For HfPtSe4 (P2/m), I searched for the biaxial strain in the (100) plane that gives a volume per atom of 21.519 Å³ within 0.040 Å³, using SevenNet-0+D3(BJ) in SevenNet. The setting can only take the values -2.4, -1.2, 0, +1.2 and +2.4 %.

The initial calculation at +1.2 % gives 21.912 Å³. Current result: too high. Stretching a crystal usually gives it more volume, so the correction points one way, and 0 % is the next run. It gives 21.691 Å³. Fitting a line through the last two results puts the target near −0.9 %. I ran the nearest setting, −1.2 %: 21.492 Å³. This is on target: 21.492 Å³ at −1.2 %. Total: three runs.